Target: a band gap of 0.50 eV for AlGa3In2N6 (P3m1), to within 0.01 eV. Variable: biaxial strain in the (11-20) plane. Calculations: PBE, VASP. Calculations are available only at -1.6, -0.8, 0, +0.8 and +1.6 %.

At 0 %, the calculation yields 0.46 eV. This is too low. The direction of the dependence is not yet known, so a second run is made at -0.8 %. It gives 0.48 eV.

By a linear estimate from the two latest runs, the target lies at about -1.60 %. The run is made at -1.6 %, the nearest possible setting, and gives 0.50 eV. This meets the target within the tolerance. No further runs were made.